Determination of the biaxial strain in the (001) plane at which Fe3OsB4 (Pm) attains a prescribed maximum atomic spin moment

At which biaxial strain in the (001) plane does the maximum atomic spin moment of Fe3OsB4 (Pm) come to 1.61 μB, within 0.01 μB? Calculations with PBE, carried out in GPAW 26.7.0, are used to answer this. Calculations can be carried out only at the following settings: -1, 0, +1 and +2 %.

A first run is made at 0 %. It gives 1.66 μB. The result lies above the target, and one run alone does not indicate the direction of change. A second run at −1 % gives 1.61 μB. This lies within the tolerance of the target value, and no further runs are needed.